### Matching a desired band gap among crystals of space group I4/mcm that contain bromine

Calculations with r2SCAN in VASP 6.6.1, one candidate at a time, are used to find which of 10 crystals of space group I4/mcm that contain bromine has a band gap of 2.62 eV, allowing 0.08 eV. The table below gathers the formation energy of each candidate, taken from earlier calculations.

| candidate | formation energy (eV/atom) |
|---|---|
| TlPbBr3 | -1.110 |
| Cs3MnBr5 | -1.919 |
| KPb2Br5 | -1.430 |
| Cs3CoBr5 | -1.740 |
| Cs3ZnBr5 | -1.872 |
| Cs3MgBr5 | -2.066 |
| KSn2Br5 | -1.254 |
| Cs3CdBr5 | -1.839 |
| KGe2Br5 | -1.054 |
| KBrF4 | -1.792 |

The choice is guided by a trend seen in earlier results for crystals of space group I4/mcm that contain bromine: those with a higher formation energy mostly have a smaller band gap. The calculation begins with Cs3ZnBr5 and returns 4.37 eV. Since the value is above the target, the search moves to a crystal with a higher formation energy, namely TlPbBr3 (-1.110 eV/atom), which gives 2.35 eV. Joining the last two results with a straight line points to a formation energy of about -1.212 eV/atom. Among those still untried, KSn2Br5 (-1.254 eV/atom) is nearest, and its result is 2.60 eV. At 2.60 eV, KSn2Br5 hits the target, and it took three runs to find it.